There are 12 crystals of space group P3m1 to choose from, and the target is a lattice parameter a of 3.37 Å, within 0.03 Å. Each candidate gets its own rVV10 calculation in VASP. Known values of mean atomic mass for all candidates are collected below.

| candidate | mean atomic mass (u) |
|---|---|
| GeBi3SbTe7 | 143 |
| ReSnSeS3 | 80 |
| AlB2As3 | 46 |
| Sn2Te3Se | 117 |
| GeBi3SbS7 | 87 |
| WMo2Te2Se2S2 | 95 |
| GeBiSb3S7 | 73 |
| ZrSi3Ge2C2 | 43 |
| Ga4TeSe3 | 80 |
| Al2PN | 25 |
| Ti3VSe2S6 | 45 |
| GeBi3SbSe7 | 115 |

A useful pattern holds for crystals of space group P3m1 in earlier results: a higher mean atomic mass mostly comes with a larger lattice parameter a.

First up is Sn2Te3Se, with a result of 4.20 Å. Too high, then. Next is ZrSi3Ge2C2, whose mean atomic mass of 43 u is lower, and it yields 3.25 Å. The last two points suggest, along a straight line, a mean atomic mass near 52 u. Among those left, AlB2As3 is closest at 46 u, and its result is 3.42 Å. Since the value is above the target, Ti3VSe2S6 follows, its mean atomic mass of 45 u being lower. It returns 3.38 Å. This crystal fits, and the search ends here.